For ZrSn2S6 (C2/m), the biaxial strain in the (001) plane is varied until the minimum direct gap equals 1.068 eV within 0.010 eV. Each run is an LDA calculation in VASP 6.6.1. Structures: relaxed in advance with r2SCAN+D3(BJ), not with the method used for these values. The set of permitted settings is -2.25, -1.5, -0.75 and 0 %. Runs outside this set are not possible.

At 0 %, the first result is 0.844 eV. First run at an extreme setting: value too low. Remaining settings are all on one side. Next run: -0.75 %, result 0.961 eV. From a straight line through the two latest results, the target falls at roughly -1.44 %. The closest available setting is -1.5 %. It yields 1.068 eV. The result meets the target of 1.068 eV within tolerance. The search ends after three runs.